We sought the pressure at which the density of WMoP2I2 (Pmc2_1) reaches 8.0 g/cm³, within 0.1 g/cm³, using r2SCAN+D3(BJ) calculations in VASP. Only the settings 0, 1, 2 and 4 GPa are accessible in the present set of runs.

At 0 GPa, the initial calculation yields 7.3 g/cm³.
At this stage the result was too low. It is known that pressure raises the density, so 1 GPa was chosen next, giving 7.5 g/cm³.
Linear estimation from the last two results places the target near 3.5 GPa, so we ran 4 GPa, which yields 8.0 g/cm³.
No further settings were tried, as this value falls within the tolerance. The search thus required three runs.